For Pb (fcc), the pressure is adjusted until the Grüneisen parameter comes to 2.76, within 0.01. The Grüneisen parameter is calculated with PET-OMAD-S in UPET. Runs are available only at 0, 1, 2 and 4 GPa.

At 0 GPa, the first run gives 2.69. The starting setting was the most extreme one available. Its value fell short of the target. Settings on the far side do not exist, so the search moved the other way. With 2 GPa, the value is 2.76. This value lies close enough to the target of 2.76. The search is complete.